### Finding the strain along [001] under uniaxial stress that gives AlGa3O6 (Cm) a chosen volume per atom

The aim is to find the strain along [001] under uniaxial stress that gives AlGa3O6 (Cm) a volume per atom of 11.138 Å³, to within 0.005 Å³. Runs with GFN1-xTB in tblite settle the question. Runs are available only at the following settings: -0.75, 0, +0.75 and +1.5 %.

Starting at 0 %, the calculation gives 11.110 Å³. At this point the value is too low. We know that stretching a crystal usually gives it more volume. Following that, the next choice is +1.5 %, and the result is 11.178 Å³. A linear estimate from the last two runs points to about +0.62 %. The run is made at +0.75 %, the nearest available setting, and yields 11.140 Å³. So the answer is +0.75 %, which gives 11.140 Å³. It took three runs to get there.